This section seeks, among 13 crystals of three elements, one whose formation energy is -0.449 eV/atom within 0.080 eV/atom. Each candidate is calculated in turn with PBEsol in GPAW 26.7.0.

The mean atomic mass is already known for every candidate and is listed below.

```
candidate         structure  mean atomic mass (u)
NaMoO3     cubic perovskite                 33.39
MgCd2S3               I-4m2                 57.55
InAgSe2              P4/nmm                 95.16
Co5Ni2Pt3            P4/mmm                 99.73
Mg4As2S               P-6m2                 39.87
Cs2SiP2                Ibam                 71.17
Mg2Tl3As3              P4mm                110.81
Mn3Zn2Cd               Cmmm                 68.00
BiTeS                  C2/m                122.88
LaFe2P2              I4/mmm                 62.51
Zn2SeS                 R-3m                 60.45
LiSbS2                 C2/c                 48.21
CaZn3F8               Pm-3m                 32.35
```

Among crystals of three elements, a higher mean atomic mass has mostly gone with a higher formation energy in earlier results, and the choice of candidates follows this.

For MgCd2S3, the first candidate, the formation energy comes out as -0.901 eV/atom. Next comes Cs2SiP2, chosen for its higher mean atomic mass of 71.17 u because the last result was too low, and it yields -0.525 eV/atom. This crystal is therefore the one that was sought.